**The share of P replaced by As required for a target density in Ni2P (P-62m)**

To locate the share of P replaced by As that brings the density of Ni2P (P-62m) to 8.205 g/cm³ (tolerance 0.080 g/cm³), we carried out a series of PW91 calculations with VASP. Calculations are available only at the following settings: 0, 33.3, 66.7 and 100 %.

At 66.7 %, the calculation gives 8.006 g/cm³. The result is too low. Because one run does not reveal the trend, a further calculation at 0 % was carried out, giving 7.292 g/cm³.

A straight line through the last two runs reaches the target at about 85 %. The nearest available setting, 100 %, gives 8.382 g/cm³. The search ends without a setting that meets the tolerance. The target of 8.205 g/cm³ falls between the results obtained at 66.7 % and 100 %, which are adjacent among the available settings. The nearest value, 8.382 g/cm³, belongs to 100 %. A straight line between the two results would reach the target at about 84 %.